## A hunt through crystals of space group Cmmm for a target mean nearest-neighbour distance

The search is for one of 11 crystals of space group Cmmm with a mean nearest-neighbour distance of 2.685 Å, give or take 0.030 Å. Each candidate is calculated in turn with PET-OMat-S in UPET. Each candidate's mean atomic mass is known in advance, as the table shows:

| candidate | mean atomic mass (u) |
|---|---|
| FeW | 119.84 |
| CoRu | 80.00 |
| ScTaIn2 | 113.89 |
| Fe2NiW2 | 107.61 |
| MoTe3O12 | 41.92 |
| BaCu3O4 | 49.00 |
| VW3 | 150.62 |
| TiCrN | 37.96 |
| Fe2PdPt | 103.30 |
| TaCrO4 | 49.49 |
| VW2MoSi8 | 61.60 |

The choice is guided by a pattern seen earlier in crystals of space group Cmmm. Those whose mean atomic mass is higher mostly have a larger mean nearest-neighbour distance.

The first candidate is CoRu, with a mean nearest-neighbour distance of 2.545 Å. Since the value falls short, we look for a higher mean atomic mass and choose Fe2PdPt, with 103.30 u. Its result is 2.687 Å. So this is the crystal we set out to find, and it took two runs to get there.